Using VASP with PBEsol, we change the share of Sn replaced by Ge for HfNiSn (half-Heusler) until its lattice parameter a lies within 0.01 Å of 5.91 Å. No setting other than 0, 25, 50, 75 and 100 % can be run.

The run at 0 % comes first and returns 6.03 Å. The first run used an end setting of the range and its result was too high, so only settings on one side remain. The next is 50 %, which gives 5.91 Å. That meets the target 5.91 Å within the tolerance. Search complete after two runs.